### Looking among crystals that contain copper for a given formation energy

Aim: find which of 13 crystals that contain copper reaches a formation energy of 0.205 eV/atom, give or take 0.050 eV/atom. Method PW91, program SIESTA 5.4.2, one crystal at a time.

For all candidates the mean atomic mass is known beforehand, as listed here:

| candidate | mean atomic mass (u) |
|---|---|
| CuIr3 (Cu3Au type) | 160 |
| AlNiCuAu (F-43m) | 87 |
| GaNiCuPd (F-43m) | 75 |
| Al4Ni3Cu2Pt (P3m1) | 61 |
| Cu3Ir (Cu3Au type) | 96 |
| ZnCuH4S2O10 (P-1) | 20 |
| Cu3AuSn4 (C2/m) | 108 |
| AlNiCuPt (F-43m) | 86 |
| CuSbF4 (Cmmm) | 44 |
| ZnCu2SnSe2S2 (C2) | 67 |
| ZrHfCuP (P2_1/m) | 91 |
| Ga4NiCu4Pd (P4mm) | 70 |
| NiCu2 (I4/mmm) | 62 |

For crystals that contain copper, earlier results suggest that the formation energy is mostly higher where the mean atomic mass is higher. I pick candidates on that basis. Run 1 is GaNiCuPd, giving -0.300 eV/atom. Below target, so I go to Cu3AuSn4, with a higher mean atomic mass of 108 u, and get -0.008 eV/atom. The result is too low. Next is CuIr3, with a mean atomic mass of 160 u, which is higher. It gives 0.220 eV/atom. This is the crystal I was looking for, and the search ends after three runs.